# Among crystals that contain gallium, one with the right transverse speed of sound

The search covers 10 crystals that contain gallium, looking for one with a transverse speed of sound of 4.5 km/s, within 0.1 km/s. Each candidate is calculated separately with PET-OMat-S in UPET. We already have the mean atomic mass of each crystal, as listed here.

```
candidate	mean atomic mass (u)
Al3Ga3P2N4 (Cm)	34
ScGaInN3 (Imm2)	45
AlGaRu4O8 (F-43m)	45
GaBP2 (I2_12_12_1)	36
Sc3GaN4 (Pmmm)	33
Sc4AlGaN6 (Cmmm)	30
AlGa2As2N (Imm2)	55
Al4GaAsP4 (Cm)	38
ScGaCu2Se4 (I-4)	70
Ga2SnTe (I-42d)	96
```

Among crystals that contain gallium, a higher mean atomic mass has mostly gone with a lower transverse speed of sound in earlier results, and the search uses this to pick candidates.

The first candidate is ScGaInN3, with a transverse speed of sound of 3.2 km/s. The value is below the target, so the next choice is Sc4AlGaN6, with a lower mean atomic mass of 30 u, and it gives 5.5 km/s. The result lies above the target. We move to a crystal with a higher mean atomic mass, Al4GaAsP4 (38 u), and get 3.9 km/s. The result lies below the target. We move to a crystal with a lower mean atomic mass, Sc3GaN4 (33 u), and get 5.1 km/s. A linear estimate from the last two results points to a mean atomic mass near 36 u. The closest remaining candidate is GaBP2, with 36 u, and its result is 4.6 km/s. That is close enough to the target to end the search, after five runs, with this crystal.